**Finding a crystal with a given formation energy among crystals that contain phosphorus**

Which of 10 crystals that contain phosphorus has a formation energy of -0.22 eV/atom, within 0.02 eV/atom? We calculate the formation energy for one candidate at a time, with PBE+D3(BJ) in CP2K.

The table below shows the volume per atom for each candidate, taken from earlier calculations.

| candidate | structure | volume per atom (Å³) |
|---|---|---|
| Ga2InB2P5 | I-4m2 | 17.273 |
| Al3Ga2As4P | R3m | 22.445 |
| In3As2P | P3m1 | 27.791 |
| Bi2Sb2P3I3 | Cm | 31.145 |
| In3AsP2 | P3m1 | 26.739 |
| Ga2In2AsP3 | R3m | 23.695 |
| Zn2PI | P3m1 | 25.558 |
| Al3Ga3Sb3As2P | P31m | 25.385 |
| CdSnBiP | R3m | 31.248 |
| Al3As2P | P3m1 | 21.933 |

We draw on earlier results for crystals that contain phosphorus. In these, a larger volume per atom mostly means a higher formation energy. That steers the choice. Candidate one is Zn2PI. The calculation gives -0.38 eV/atom. The result lies below the target. The next candidate needs a larger volume per atom. We take Bi2Sb2P3I3 (31.145 Å³) and get 0.04 eV/atom. A straight line through the two latest results points to a volume per atom near 27.686 Å³. The remaining candidate closest to this is In3As2P (27.791 Å³). The calculation yields -0.19 eV/atom. The last two results give a linear estimate: a volume per atom of about 27.354 Å³. We take In3AsP2, at 26.739 Å³, as the nearest remaining candidate. It gives -0.21 eV/atom. This is within the tolerance of the target, and the search stops after four runs.